### Finding the pressure at which CdCu2SiSe2S2 (Fmm2) reaches a target minimum direct gap

At which pressure does the minimum direct gap of CdCu2SiSe2S2 (Fmm2) reach 0.71 eV, within 0.01 eV? Calculations with WC in FLEUR should answer this. The crystal structures were relaxed beforehand with HSE06. Calculations can be done at 0, 0.5, 1 and 2 GPa and at no other setting.

The search begins at 0 GPa, with a result of 0.61 eV. Too low on the first run, at the edge of the range. Only one direction is left to search. With 1 GPa, the result is 0.67 eV. Drawing a straight line through the last two results gives roughly 1.67 GPa. The nearest setting we can use is 2 GPa, and it gives 0.72 eV. That is within the tolerance, so the search stops here.